**Finding the pressure that gives CoSi2 (fluorite) a target mean nearest-neighbour distance**

For CoSi2 (fluorite), I want the pressure that puts the mean nearest-neighbour distance at 2.283 Å, within 0.004 Å. The runs use PBE in Quantum ESPRESSO 7.5. Runs were possible only at 0, 5, 10, 15 and 20 GPa, so the answer is limited to these settings.

At 0 GPa, the first result is 2.321 Å. The last result was too high. Since pressure usually brings the atoms closer together, the target lies toward 5 GPa, and that run gave 2.301 Å. The last two runs, joined by a straight line, point to about 9.5 GPa. I take 10 GPa as the nearest setting and obtain 2.282 Å. It meets the target of 2.283 Å within the tolerance, so I made no further runs.